**The search for a given formation energy among crystals that contain zinc**

Calculations with WC in SIESTA 5.4.2 are used to find, among 14 crystals that contain zinc, a crystal with a formation energy of -0.8633 eV/atom, within 0.0900 eV/atom. The candidates are treated one at a time.

The mean atomic mass of each candidate is already known and is listed in the following table.

```
candidate           mean atomic mass (u)
CaZnSO (Pmm2)                      38.38
LaZn2AlAs (P4/nmm)                 74.31
ZnHg2TeSe2 (Immm)                 125.35
ZnSnS2 (R-3m)                      62.05
HfZn2GeO6 (R3)                     47.79
LiZn4Bi2P (P4/mmm)                 89.67
Zn2CdP2 (P-42m)                    61.02
ZnCdGeO4 (Imma)                    44.92
Zn3CdO4 (Cm)                       46.57
Zn3CdSeS3 (R3m)                    60.46
MgZn2Se2S (P3m1)                   57.51
Mg3ZnO4 (R-3m)                     25.29
Zn3MoN4 (P2_1)                     43.51
Zn3HgSeS3 (P3m1)                   71.49
```

Earlier results for crystals that contain zinc show that those with a higher mean atomic mass mostly also have a higher formation energy. This tendency guides the choice of candidates here.

1. The search begins with ZnHg2TeSe2, for which the calculation gives -0.2362 eV/atom.
2. This value is too high, so a crystal with a lower mean atomic mass is considered next: LaZn2AlAs, whose mean atomic mass is 74.31 u. It gives -0.4530 eV/atom.
3. Since the result exceeds the target, the next candidate is chosen with a lower mean atomic mass. This is ZnSnS2, with a mean atomic mass of 62.05 u, and its calculation yields -0.6246 eV/atom.
4. Drawing a straight line through the two most recent results, the target corresponds to a mean atomic mass of roughly 45.00 u. Among the candidates left, ZnCdGeO4, with 44.92 u, lies closest, and its calculation gives -1.4170 eV/atom.
5. Linear estimation from the two latest results indicates a mean atomic mass of about 56.89 u. Of those remaining, MgZn2Se2S (57.51 u) is the nearest, and it gives -0.8331 eV/atom.

As this value is within the tolerance of the target, the search is concluded, and this crystal is the one sought.